## Setting the strain normal to the plane of Fe3RhN (Pm-3m) by adjustment of biaxial strain in the (001) plane

This memo describes a search for the biaxial strain in the (001) plane at which Fe3RhN (Pm-3m) has a strain normal to the plane of -0.401 %, with a tolerance of 0.070 %. The calculations use PBE in VASP. Calculations are available only at the following settings: -1, -0.5, +0.5 and +1 %.

The first run, at +1 %, gives -0.740 %. At this stage the result is too low. It is known that a crystal that is stretched in a plane usually gets thinner across it. The search therefore moves to -0.5 %, where the value is 0.372 %.

Drawing a straight line through the two most recent results gives an estimate of about +0.54 %. At +0.5 %, the nearest setting available, the value is -0.371 %. The result agrees with the target of -0.401 % within the tolerance, so no further runs are needed.